Finding the biaxial strain in the (0001) plane at which TiPtSe2S2 (P-3m1) reaches a given mean nearest-neighbour distance

For TiPtSe2S2 (P-3m1), a mean nearest-neighbour distance of 2.500 Å is wanted, with a tolerance of 0.001 Å. The biaxial strain in the (0001) plane is changed from run to run, and the mean nearest-neighbour distance is calculated each time with rev-vdW-DF2 in VASP. Calculations can be run only at the following settings: 0, +1, +2 and +3 %.

To begin with, a calculation is made at +1 %. It gives 2.493 Å.

So far the result is too low. It is known that stretching a crystal usually moves its atoms apart. Accordingly, +3 % is tried next, and 2.507 Å is obtained.

By a linear estimate through the last two points, about +2.0 % would be needed. The run is therefore made at +2 %, the nearest available setting, and gives 2.500 Å.

The required accuracy has been reached, and the search is finished with three runs.

A complete list of the runs, in the order in which they were made, is given below.

```
strain (%)	mean nearest-neighbour distance (Å)
1	2.493
3	2.507
2	2.500
```